Calculations at the r2SCAN level in VASP 6.6.1 were used to locate the biaxial strain in the (100) plane at which Sc3AlInN5 (Cm) attains a minimum direct gap of 1.60 eV, to within 0.01 eV. Runs can be carried out only at 0, +1.2, +2.4 and +3.6 %, with no intermediate settings.

The search starts at 0 % with a result of 1.82 eV.

With the first run placed at one end of the range of settings and its result too high, all remaining candidates lie on a single side. Among them, +2.4 % comes next, and it gives 1.67 eV.

According to a linear estimate from the last two runs, the target is reached at about +3.5 %. At +3.6 %, the closest available setting, we find 1.60 eV.

The result lies close enough to 1.60 eV to fall within the tolerance, and no further runs are needed.